We want the biaxial strain in the (0001) plane at which Sc2GaInO6 (R3) has a density of 5.467 g/cm³, to within 0.004 g/cm³. To find it we run LDA in CP2K at several settings. Calculations can be done at 0, +0.5, +1 and +1.5 %, and at no other setting.

A first calculation at 0 % yields 5.519 g/cm³.

The value so far is too high. Since stretching a crystal usually lowers its density, the next setting to try is +1 %, which gives 5.465 g/cm³.

That is within the tolerance, so the search ends here.

If we interpolate between the runs, the setting for exactly 5.467 g/cm³ comes out near +0.963 %.